PBE calculations in the unnamed code are used to find at which isotropic strain the shortest interatomic distance of SbP (rock salt) equals 2.823 Å, within 0.002 Å. The accessible settings are limited to -0.34, 0, +0.22, +2.63, +3.66 and +4.92 %, and no intermediate values can be run.

A first run at 0 % yields 2.817 Å.

So far the result is too low, and stretching the lattice lengthens the bonds. This points to +3.66 % as the next setting, which yields 2.920 Å.

Drawing a straight line through the last two results points to about +0.21 %. At +0.22 %, the nearest setting available, the result is 2.823 Å.

Here the result falls within the tolerance, which concludes the search.